Finding the strain along [110] under uniaxial stress that gives V5SiB2 (I4/mcm) a chosen uniaxial stress

The aim of this experiment is to find the strain along [110] under uniaxial stress at which V5SiB2 (I4/mcm) has a uniaxial stress of 8.10 GPa, with a tolerance of 0.80 GPa. The runs use PBE in the unnamed plane-wave code. Calculations are available only at the following settings: -2, -1, +1 and +2 %.

We begin at +1 %, which yields 3.90 GPa.

The present result is too low, and more stretching needs more tensile stress. This points to +2 % as the next setting. There the value comes out at 7.61 GPa.

With this the target of 8.10 GPa is met within the tolerance, and the search is complete.